### Target minimum direct gap in crystals of space group Cm: candidate search

Target: a minimum direct gap of 1.7 eV, within 0.1 eV, among 10 crystals of space group Cm. Candidates are calculated one at a time with HSE06 in VASP 6.6.1. Before these calculations, all structures had been relaxed with PBE+D3(BJ). Candidates and their known mean atomic mass:

| candidate | mean atomic mass (u) |
|---|---|
| SbAsTe2Se | 106.2 |
| SnSeS | 76.6 |
| Sb4Te3S3 | 96.6 |
| AlAuBr2Cl2 | 75.8 |
| MoTeSe | 100.8 |
| Hf2SeS3 | 88.7 |
| Bi2Sb2Te5Se | 137.8 |
| AlAgBr2Cl2 | 60.9 |
| W3MoSe2S6 | 83.1 |
| W2Se3S | 106.1 |

Among crystals of space group Cm, a higher mean atomic mass mostly goes with a smaller minimum direct gap, according to earlier results. The search uses this.

First candidate: AlAuBr2Cl2. Its minimum direct gap is 2.5 eV. Too high. Next is Hf2SeS3, with the higher mean atomic mass of 88.7 u, giving 1.5 eV. Linear estimate: target at mean atomic mass ≈ 86.1 u. The closest remaining candidate, W3MoSe2S6 at 83.1 u, gives 2.1 eV. No remaining candidate has a mean atomic mass between 83.1 u and 88.7 u, the range implied by the results so far and by the search rule. The search therefore ends without a match. Closest value: 1.5 eV, for Hf2SeS3.